### Adjustment of the biaxial strain in the (0001) plane for a chosen density of MgCl2 (R-3m)

At what biaxial strain in the (0001) plane does the density of MgCl2 (R-3m) come to 2.317 g/cm³, within 0.005 g/cm³? Calculations with PBE+D3(BJ) in VASP provide the answer. I could run the calculations only at the following settings: 0, +1, +2 and +3 %.

I began at 0 %, which gave 2.382 g/cm³.

It is known that stretching a crystal usually lowers its density. Because the current value was too high, this pointed to +2 % as the next setting, and the run there gave 2.320 g/cm³. This falls within the tolerance, and the search was complete.